Our target is a volume per atom of 17.32 Å³ for Nb3Au2 (I4/mmm), within 0.02 Å³. We vary the strain along [001] under uniaxial stress and calculate each setting with PET-OMAD-S in UPET. We restrict the search to -3, -1.5, 0, +1.5 and +3 %, since the setup allows runs at these settings only.

The first run, at -1.5 %, gives 17.16 Å³.

The current value is too low, and stretching a crystal usually gives it more volume. The next run therefore uses +1.5 % and returns 17.33 Å³.

The result matches 17.32 Å³ within the tolerance, and the search stops after two runs.